# Which of the crystals of space group P6/mmm has the entropy at 298 K we need

Here is the search for an entropy at 298 K of 40.67 J/(K·mol of atoms), within 1.00 J/(K·mol of atoms), among 12 crystals of space group P6/mmm. The entropy at 298 K was calculated for one candidate at a time, with PBEsol in VASP 6.6.1. The mean atomic mass of each candidate, which was already available, is shown in the table that follows.

```
candidate	mean atomic mass (u)
BaPd5	111.57
Hf3TiB8	55.82
CaPd5	95.36
SrPd5	103.29
YRu3B2	68.96
Hf3TaB8	66.91
InNi	86.76
HfAl3B8	28.83
VB2	24.19
Hf3NbB8	59.57
HfNb3B8	45.31
SrGa2	75.69
```

Past results for crystals of space group P6/mmm show the mean atomic mass and entropy at 298 K rising together for the most part, with a higher mean atomic mass generally meaning a higher entropy at 298 K. That shaped the order of the search.

The search began with VB2, giving 10.26 J/(K·mol of atoms). With the result too low, I turned to InNi, which has a higher mean atomic mass (86.76 u), and obtained 35.73 J/(K·mol of atoms). A linear estimate from the last two points suggests a mean atomic mass of roughly 98.90 u. The closest remaining candidate is CaPd5 at 95.36 u, which gave 38.40 J/(K·mol of atoms). Drawing a straight line through the two latest results gives about 102.67 u for the mean atomic mass. SrPd5, at 103.29 u, is the nearest of the remaining crystals, and its result was 39.48 J/(K·mol of atoms). Too low, so I moved to a crystal with a higher mean atomic mass, namely BaPd5 (111.57 u), which gave 41.24 J/(K·mol of atoms). So this is the crystal in question, and the search ended after five runs.